Question: at which biaxial strain in its plane does the maximum zone-centre phonon frequency without LO shift of NbS2 (single layer) reach 374.23 cm⁻¹, within 0.80 cm⁻¹? Calculations with PBEsol in GPAW 26.7.0 answer it. Runs are possible only at the following settings: 0, +1, +2 and +3 %.

The search starts at 0 %, which gives 388.63 cm⁻¹. Since the first run sat at one end of the range and came out too high, only the settings on the opposite side are left. +1 % is next and gives 379.09 cm⁻¹. The change was in the right direction but too small, so the next run is further on, at +3 %. It gives 371.98 cm⁻¹. The last two runs give a linear estimate of about +2.4 %. At +2 %, the nearest available setting, the result is 374.74 cm⁻¹. That is within the tolerance. The search stops here, after four runs.